# ZnCdTe2 (P-4m2): setting the volume per atom by biaxial strain in the (001) plane

Our goal here: a volume per atom of 33.21 Å³ for ZnCdTe2 (P-4m2), within 0.04 Å³, by choosing the right biaxial strain in the (001) plane. All runs are done with PBE in CP2K. The settings we are able to run are -3, -2, -1 and 0 %, and no others.

Our starting point is -1 %, with a result of 32.92 Å³.

It helps to remember that stretching a crystal usually gives it more volume. Our value is too low, so 0 % is the next setting on the right side, and it gives 33.21 Å³.

That falls within the tolerance, so the search is finished.